Biaxial strain in the (001) plane as a control on the mean nearest-neighbour distance of LaIrSi3 (I4mm)

This search targets a mean nearest-neighbour distance of 2.542 Å, within 0.001 Å, for LaIrSi3 (I4mm). The variable is the biaxial strain in the (001) plane, and optB88-vdW calculations in CP2K 2026.2 supply each value. Only the settings -3, -2, -1 and 0 % enter the calculations, so the answer must come from among them.

At -3 %, the first calculation yields 2.532 Å. The current result is too low, and stretching a crystal usually moves its atoms apart. The next run therefore uses -1 % and yields 2.553 Å.

The linear estimate from the last two runs points to about -2.0 %. We run the nearest available setting, -2 %, and obtain 2.542 Å. This is within the tolerance of the target value, so the search ends.